**Density of TaMo (Cmmm) as a function of biaxial strain in the (100) plane**

Target: a density of 13.54 g/cm³ ± 0.02 g/cm³ for TaMo (Cmmm). Setting varied: biaxial strain in the (100) plane. Method: PBE in CP2K 2026.2. Runs are available only at 0, +0.75, +1.5 and +2.25 %.

The first run, at 0 %, gives 13.66 g/cm³.

The last result is too high. Given that stretching a crystal usually lowers its density, the search continues with +0.75 %. The result there is 13.55 g/cm³.

This is within the tolerance, and the search ends.